## Screening bismuth-doped crystals by substitution energy

A substitution energy of 7.268 eV, to within 0.300 eV, is wanted from among 10 bismuth-doped crystals. The substitution energy is worked out in MACE 0.3.16 with MACE-MPA-0+D3(BJ), one crystal at a time.

Values of distance to the site's neighbours for the candidates come from earlier calculations and are given below.

| candidate | crystal structure | defect | mean distance to neighbours (Å) |
|---|---|---|---|
| Si3N4 | P31c | Bi-doped, cell of 28 atoms | 2.1262 |
| SnS2 | CdI2 type | Bi-doped, cell of 27 atoms | 2.7449 |
| Sb2As2Te3Se3 | R3m | Bi-doped, cell of 30 atoms | 3.0108 |
| Mg2SiSnN4 | C2 | Bi-doped, cell of 32 atoms | 2.1974 |
| Sb2Te2S | P1 | Bi-doped, cell of 30 atoms | 2.7942 |
| In6TeSe3S2 | – | Bi-doped, sheet, cell of 36 atoms | 2.8777 |
| Sb2TeSe2 | R3m | Bi-doped, cell of 35 atoms | 2.9517 |
| GaInTeSe | P3m1 | Bi-doped, cell of 32 atoms | 2.8702 |
| Ga2Se3 | I4_1md | Bi-doped, cell of 40 atoms | 2.7746 |
| WMo3S8 | Pmm2 | Bi-doped, cell of 24 atoms | 2.6295 |

Earlier results for bismuth-doped crystals show that those with a larger distance to the site's neighbours mostly have a lower substitution energy. This guides the choice here, though the rule is drawn from bismuth-doped crystals only. Bi-doped SnS2 is calculated first and gives 1.086 eV. That is too low, so next comes a crystal with a smaller distance to the site's neighbours: Bi-doped Si3N4, at 2.1262 Å. It gives 7.244 eV. That result meets the target of 7.268 eV, and the search stops after two runs.